Which of 9 films that contain iodine has an electron affinity of 5.269 eV, within 0.080 eV? I calculated the electron affinity with PBEsol in GPAW, one candidate at a time. I start from the band gaps obtained in earlier calculations, which the table below gives for each candidate.

```
candidate	crystal structure	film	band gap (eV)
Li3ICl2(100)	I4/mmm	7.8 Å	3.28
Cs2SnI4Br2(110)	Imm2	19.8 Å	0.43
KSr2AsI2(11-20)	P-6m2	4.5 Å	1.21
In3Au2I5(001)	–	12 Å, Au at the surface	1.07
AgI(110)	rock salt	12.7 Å	0.73
Tl3IBr2(11-20)	P-6m2	4.5 Å	2.57
Mg2AsI(11-20)	R3m	6.6 Å	1.37
CsI3(010)	Pnma	13.6 Å	1.84
NaI(110)	rock salt	4.5 Å	3.52
```

For films that contain iodine, earlier results indicate that a larger band gap mostly goes with a smaller value of electron affinity, and I chose the candidates with this in mind. I started with Tl3IBr2(11-20), which gives 2.679 eV. Too low, so I looked for a smaller band gap and took Cs2SnI4Br2(110) (0.43 eV). The result is 5.236 eV. This is the crystal sought, with a value that matches 5.269 eV within the tolerance.